# Search over biaxial strain in the (111) plane for a target density of CsCl (CsCl type)

At which biaxial strain in the (111) plane does the density of CsCl (CsCl type) reach 4.009 g/cm³, within 0.007 g/cm³? r2SCAN calculations in VASP answer this. Calculations are limited to the settings -1.5, -0.75, 0, +0.75 and +1.5 %.

We start at 0 % and obtain 3.942 g/cm³.

The current result is too low. Because stretching a crystal usually lowers its density, the step goes to -0.75 %. It gives 3.977 g/cm³.

A linear estimate based on the last two runs gives about -1.44 %. The closest setting available is -1.5 %, with 4.009 g/cm³.

The result is close enough to 4.009 g/cm³, and the search ends here.